The target is a mean nearest-neighbour distance of 1.809 Å for VWO5 (I4mm), with a tolerance of 0.002 Å. The pressure is varied, and each setting is calculated with PBE in SIESTA 5.4.2. Only the values 0, 2.5, 5 and 7.5 GPa can be sampled in the calculations.

We start at 0 GPa. The result is 1.831 Å. The value is too high at this point. We moved to 2.5 GPa, since pressure usually brings the atoms closer together. The new value is 1.819 Å. From a straight line through the last two points, the target lies at about 4.6 GPa. The run at 5 GPa gives 1.808 Å. This result lies close enough to the target of 1.809 Å. The search stops after three runs.